Target: Fermi velocity equal to 3.295 ×10⁵ m/s within 0.100 ×10⁵ m/s, among 12 crystals of space group Amm2. Method PBEsol, code Quantum ESPRESSO, one candidate per run. For reference, here is the mean nearest-neighbour distance of every candidate, taken from earlier calculations:

```
candidate  mean nearest-neighbour distance (Å)
ScTaPt2                                 2.6785
YNiC2                                   1.8175
CuRuBC                                  1.8771
TiNbGe2                                 2.7050
La2AuPt                                 3.0460
Au2BrCl                                 2.7443
Hf2NiCu                                 2.6122
YNbCoAu                                 2.6357
Zr2GaSb                                 2.7231
FeCuBC                                  1.8326
TiTaGe2                                 2.6978
LaZrCoAu                                2.6137
```

Earlier results for crystals of space group Amm2 show that those with a larger mean nearest-neighbour distance mostly have a higher Fermi velocity. That guides the choice here.

I started with La2AuPt. Result: 4.646 ×10⁵ m/s. Since the value is too high, a smaller mean nearest-neighbour distance is needed. Hf2NiCu, with 2.6122 Å, gives 2.203 ×10⁵ m/s. A straight line through the last two results puts the target at a mean nearest-neighbour distance of about 2.8061 Å. The closest remaining candidate is Au2BrCl (2.7443 Å), which gives 3.646 ×10⁵ m/s. From a straight-line estimate the target should lie at a mean nearest-neighbour distance of about 2.7122 Å. Next is TiNbGe2 (2.7050 Å), giving 5.611 ×10⁵ m/s. TiNbGe2 goes the wrong way relative to the trend. Mean nearest-neighbour distance alone does not decide the outcome. Since the value is too high, a smaller mean nearest-neighbour distance is needed. LaZrCoAu, with 2.6137 Å, gives 3.297 ×10⁵ m/s. That is close enough to 3.295 ×10⁵ m/s to be within the tolerance, so this crystal is the one sought.